### Dependence of the density of Rh3Pb2S2 (R-3m) on biaxial strain in the (0001) plane

A target density of 9.91 g/cm³ for Rh3Pb2S2 (R-3m), within 0.02 g/cm³, is approached by varying the biaxial strain in the (0001) plane, with each run computed using PBEsol in VASP 6.6.1. The search was confined to the discrete settings -1.6, -0.8, 0, +0.8 and +1.6 %.

The first run, at 0 %, gives 10.10 g/cm³. The value obtained so far was too high. Since stretching a crystal usually lowers its density, the search was moved to +1.6 %, where 9.91 g/cm³ was obtained. With this value, the target of 9.91 g/cm³ is reached within the tolerance after two runs, and the search was stopped.